For SrTiO3 (I4/mcm), the biaxial strain in the (001) plane is sought at which the band gap equals 2.02 eV to within 0.01 eV. The runs are done with PBEsol in VASP 6.6.1. The available settings are limited to -1.5, -0.75, 0, +0.75 and +1.5 %.

The first run, at +0.75 %, gives 1.86 eV. This is too low, and one run does not show which way to go. A second run at +1.5 % gives 1.79 eV. A linear estimate from the last two results puts the target near -0.96 %. The closest setting is -0.75 %, which gives 1.98 eV. By a straight line through the two latest values, the target lies at about -1.22 %. At -1.5 %, the nearest setting, the result is 2.04 eV. Settings -1.5 % and -0.75 % are next to each other and their results enclose the target of 2.02 eV. Neither is close enough. The closer of the two is -1.5 %, at 2.04 eV. On a straight line between them, the target lies near -1.25 %.